## Dependence of the in-plane stress of HfSe2 (CdI2 type) on biaxial strain in the (0001) plane

At what biaxial strain in the (0001) plane does the in-plane stress of HfSe2 (CdI2 type) reach 2.8 GPa within 0.4 GPa? Runs with PBE+D3(BJ) in VASP settle this. Calculations are available only at -3, -1.5, +1.5 and +3 %, so the answer must be chosen from these settings.

The first run, at -1.5 %, gives -2.3 GPa. Because more stretching needs more tensile stress, a value that is too low calls for a move to +1.5 %. That setting gives 2.0 GPa. Still short of the target, the search continues in the same direction at +3 %, which yields 3.8 GPa. Between the neighbouring settings +1.5 % and +3 % the result crosses 2.8 GPa, but no available setting lands within the tolerance. The closest is +1.5 %, at 2.0 GPa. A linear estimate puts the crossing at about +2.2 %.